Search over biaxial strain in the (0001) plane for a target density in BaCd2P2 (P-3m1)

At which biaxial strain in the (0001) plane does the density of BaCd2P2 (P-3m1) come to 5.391 g/cm³, within 0.007 g/cm³? Calculations with CHGNet 0.3.0 in the chgnet package are used to answer this. The available settings were limited to -2.4, -1.6, -0.8 and 0 %.

With the setting at −2.4 %, the first result is 5.445 g/cm³. The value so far is too high. Since stretching a crystal usually lowers its density, the next setting is −1.6 %, which gives 5.411 g/cm³. From a linear estimate through the last two runs, the target lies near −1.13 %, so the next run is at −0.8 %, the closest setting available. It gives 5.374 g/cm³. Since the target of 5.391 g/cm³ falls between the results for −1.6 % and −0.8 %, and no setting lies between these two, no run can meet the tolerance. Setting −0.8 % gives the closest value, 5.374 g/cm³. Interpolating linearly, the target would be reached at about −1.17 %.